Which strain along [111] under uniaxial stress gives BeSe (zinc blende) a uniaxial stress of 1.136 GPa? The tolerance is 0.200 GPa. Runs with PBEsol in VASP settle this. Each run must use one of the settings -1.5, -0.75, +0.75 and +1.5 %.

The first run, at -1.5 %, gives -2.400 GPa. The value so far is too low. It is known that more stretching needs more tensile stress. The next setting is chosen on the side this points to. That setting is +0.75 %. It gives 1.163 GPa.

This is close enough to the target. No further runs are needed. A value of exactly 1.136 GPa is expected near +0.733 %, by interpolation between the runs.